There are 10 sheets that contain selenium to choose from. We want one whose minimum direct gap is 0.708 eV, to within 0.070 eV. The minimum direct gap is calculated for each candidate in turn, with GPAW at the r2SCAN+D3(BJ) level. Earlier calculations give the mean nearest-neighbour distance of each candidate. The table below lists them.

| candidate | form | mean nearest-neighbour distance (Å) |
|---|---|---|
| Ga4SeS3 | 2 layers | 2.356 |
| NbRhTe2Se2 | single layer | 2.575 |
| Ga2TeSe | 3 layers | 2.496 |
| Ga4Se3S | 4 layers | 2.411 |
| GeSnSe2S2 | 2 layers | 2.511 |
| SnSeS | turned 180°, Se over S | 2.624 |
| Ga4TeSeS2 | 2 layers | 2.428 |
| Al2SeS | parallel, Se over S | 2.377 |
| MoTeSe | 4 layers | 2.595 |
| ZrSn3Se8 | single layer | 2.708 |

We pick candidates using earlier results for sheets that contain selenium. In that group, a larger mean nearest-neighbour distance mostly means a smaller minimum direct gap.

The first candidate is Ga2TeSe. Its minimum direct gap comes out as 1.047 eV. This is too high. So we pick a crystal with a larger mean nearest-neighbour distance: NbRhTe2Se2, at 2.575 Å. It gives 0.293 eV. Drawing a straight line through the last two results gives a mean nearest-neighbour distance of about 2.532 Å. We pick GeSnSe2S2, whose mean nearest-neighbour distance of 2.511 Å is closest. It gives 0.599 eV. Status: finished, no crystal found. From the results and the search rule, the wanted crystal would need a mean nearest-neighbour distance from 2.496 Å to 2.511 Å. No remaining candidate has a mean nearest-neighbour distance in that span. The closest value was the one for GeSnSe2S2, at 0.599 eV.